## Biaxial strain in the (100) plane as a control parameter for the density of NiAu (C2/m)

The question addressed here is the biaxial strain in the (100) plane needed for the density of NiAu (C2/m) to reach 14.83 g/cm³ within 0.02 g/cm³. It is answered by PBE calculations run in SIESTA. Calculations are available only at -3, -2, -1 and 0 %.

The initial run is made at -2 % and gives 15.16 g/cm³. It is known that stretching a crystal usually lowers its density. Given a result that is too high, the search continued with -1 %, which gave 15.01 g/cm³. A straight line through the previous two results crosses the target at about +0.2 %. Taking the nearest available setting, 0 %, yields 14.84 g/cm³. This lies within the tolerance, and the search ends after three runs.

The following table summarises every run discussed above, listed in the order of execution.

```json
[
  {"strain (%)": -2, "density (g/cm³)": 15.16},
  {"strain (%)": -1, "density (g/cm³)": 15.01},
  {"strain (%)": 0, "density (g/cm³)": 14.84}
]
```